Which of the 10 crystals that contain zirconium has a density of 6.16 g/cm³, within 0.20 g/cm³? To answer this, candidates were calculated one after another with PBEsol in VASP 6.6.1.

The candidates and their known mean atomic masses are listed in the table below.

```json
[
  {"candidate": "LiZr2BiS6 (Pmm2)", "mean atomic mass (u)": 59.07},
  {"candidate": "Zr4CN2 (I4/mmm)", "mean atomic mass (u)": 57.85},
  {"candidate": "ZrHfNb2O8 (Cm)", "mean atomic mass (u)": 48.63},
  {"candidate": "ZrSi2GeO8 (P3)", "mean atomic mass (u)": 29.00},
  {"candidate": "CaZr2PbO6 (I-42m)", "mean atomic mass (u)": 52.57},
  {"candidate": "Zr2HfN3 (C2/c)", "mean atomic mass (u)": 67.16},
  {"candidate": "Li2ZrF6 (P-31m)", "mean atomic mass (u)": 24.34},
  {"candidate": "Zr2TlSbO6 (Amm2)", "mean atomic mass (u)": 60.46},
  {"candidate": "ZrTiSe3S (Amm2)", "mean atomic mass (u)": 68.01},
  {"candidate": "ZrRuPb2O6 (I4/m)", "mean atomic mass (u)": 70.27}
]
```

In previous work on crystals that contain zirconium, crystals with a higher mean atomic mass were found for the most part to have a higher density. This observation informed the order in which candidates were examined.

The first candidate, Zr4CN2, gave a density of 6.93 g/cm³.

To lower the value, a candidate with a lower mean atomic mass was selected. CaZr2PbO6, with 52.57 u, gave 6.50 g/cm³.

A straight line through the last two results places the target at a mean atomic mass of about 48.40 u. Of the remaining candidates, ZrHfNb2O8 (48.63 u) comes closest, and it gave 6.17 g/cm³.

As the value lies within the tolerance, this is the crystal sought, found after three runs.